For Pd (fcc), which share of Pd replaced by Rh gives a density of 12.15 g/cm³ within 0.03 g/cm³? Calculations with PET-OMAD-S in UPET 0.3.1 answer this. Runs are possible at 0, 25, 50, 75 and 100 % only.

First run, at 50 %: 12.43 g/cm³. Too high, and one point cannot show the trend. Second run at 75 %: 12.55 g/cm³. The result moved away from the target. Next run is on the opposite side: 25 %. It gives 12.28 g/cm³. A linear estimate puts the target near 1 %. The run at 0 %, the nearest available, gives 12.16 g/cm³. This is within the tolerance. The search ends after four runs.